Candidates: 12 crystals with the rock-salt structure. Wanted: a lattice parameter a of 3.93 Å, allowing 0.10 Å. Each is calculated in turn with r2SCAN+D3(BJ) in GPAW.

Known mean atomic mass for all candidates:

| candidate | mean atomic mass (u) |
|---|---|
| KH | 20.1 |
| MgO | 20.2 |
| MgSe | 51.6 |
| AgCl | 71.7 |
| GaN | 41.9 |
| AlAs | 51.0 |
| LiF | 13.0 |
| SrTe | 107.6 |
| RbCl | 60.5 |
| AlP | 29.0 |
| BN | 12.4 |
| HgTe | 164.1 |

Earlier results for crystals with the rock-salt structure show that those with a higher mean atomic mass mostly have a larger lattice parameter a. Used this to choose the next candidate.

The first crystal calculated is AgCl, giving 5.50 Å. Result above target. Next candidate BN, whose mean atomic mass of 12.4 u is lower. It gives 3.48 Å. A straight line through the last two results puts the target at a mean atomic mass of about 25.6 u. Nearest of those left is AlP, at 29.0 u, and it gives 5.03 Å. From a linear estimate the target should lie at a mean atomic mass of about 17.2 u. The nearest candidate still untried is KH, at 20.1 u, which gives 5.57 Å. KH breaks the rule of thumb, moving away from the target. So the mean atomic mass does not settle the matter by itself. Carrying on. Going to a lower mean atomic mass because the value is too high: LiF, mean atomic mass 13.0 u, result 4.00 Å. Match found: this is the crystal that was looked for. Search closed.